# Screening crystals that contain yttrium for a set value of effective electron mass

Goal: find which of 12 crystals that contain yttrium has an effective electron mass of 0.287 mₑ, within 0.020 mₑ. Candidates are calculated one at a time with PBEsol in the unnamed plane-wave code.

For each candidate, the band gap from earlier calculations is listed below.

```
candidate        structure  band gap (eV)
YAl2GaN4                Pm           2.06
Y2TlCuS4              Cmcm           0.72
YS2                   C2/m           1.69
Y4AlGaIn4N10            Pm           1.42
Y2ScGaN4                Cm           0.69
YScGaInN4             R-3m           0.72
Y2ScAlN4                Cm           0.49
LuYAl2O6            P4/mmm           2.90
Y2AlGaO6                R3           4.96
Y2BiSb3Br2O8          I4mm           0.67
Li2YSbTeSe3             Pm           0.86
YPtSb         half-Heusler           0.35
```

Among crystals that contain yttrium, a larger band gap has mostly gone with a larger effective electron mass in earlier results, and the choice follows this.

We start with LuYAl2O6. Its effective electron mass comes out as 0.442 mₑ. Too high. We move to a smaller band gap and take YS2 (1.69 eV), which gives 0.397 mₑ. The result is above the target, so the next candidate has a smaller band gap. Y2TlCuS4, at 0.72 eV, gives 0.582 mₑ. Contrary to the rule of thumb, Y2TlCuS4 moved the result away from the target. Band gap alone does not decide it, and we go on. Since the value is too high, we pick YPtSb, whose band gap is smaller at 0.35 eV. The result is 0.048 mₑ. A straight line through the last two results puts the target at a band gap of about 0.52 eV. Of the remaining candidates, Y2ScAlN4 comes nearest (0.49 eV) and gives 0.261 mₑ. Below target. The next candidate, Y2ScGaN4, has a larger band gap of 0.69 eV and gives 0.298 mₑ. The target of 0.287 mₑ is met, and the search ends with this crystal.